I have 10 antimony-doped crystals to choose from, and I want one with a change in volume per atom of 0.58 % within 0.10 %. I compute the change in volume per atom for one candidate at a time, with PBEsol in VASP 6.6.1.

The table below gives the distance to the site's neighbours of each candidate, as known from earlier calculations.

```
candidate,crystal structure,defect,mean distance to neighbours (Å)
PtTeS,P3m1,"Sb-doped, cell of 27 atoms",2.6591
ZnHgSe2,P3m1,"Sb-doped, cell of 32 atoms",2.6529
PdPtS2,Pmm2,"Sb-doped, cell of 32 atoms",2.5865
Mg2Ge,antifluorite,"Sb-doped, cell of 24 atoms",2.9284
CdSnS3,R32,"Sb-doped, cell of 30 atoms",2.6328
Si,R-3,"Sb-doped, cell of 32 atoms",2.6184
InTe,I4/mcm,"Sb-doped, cell of 32 atoms",3.3952
Ge4SnTe5,Cm,"Sb-doped, cell of 30 atoms",2.8869
PbS2,Ibam,"Sb-doped, +1% biaxial strain in the (100) plane, cell of 24 atoms",2.9575
Si7C,R3,"Sb-doped, cell of 32 atoms",2.1935
```

To choose the next candidate, I relied on earlier results for antimony-doped crystals: in these, a larger distance to the site's neighbours mostly comes with a smaller change in volume per atom.

The first candidate is Sb-doped Si, with a change in volume per atom of 2.06 %. Since the result is too high, I moved to Sb-doped Ge4SnTe5, whose distance to the site's neighbours is larger at 2.8869 Å. The result is −1.15 %. From a linear estimate over the last two runs, the distance to the site's neighbours should be about 2.7422 Å. The closest remaining candidate is Sb-doped PtTeS at 2.6591 Å, which gives −0.28 %. Since the result is too low, I moved to Sb-doped CdSnS3, whose distance to the site's neighbours is smaller at 2.6328 Å. The result is 0.71 %. The value is above the target. I therefore chose Sb-doped ZnHgSe2, with its larger distance to the site's neighbours of 2.6529 Å, and got 0.60 %. This crystal meets the target of 0.58 %, and I stopped the search here.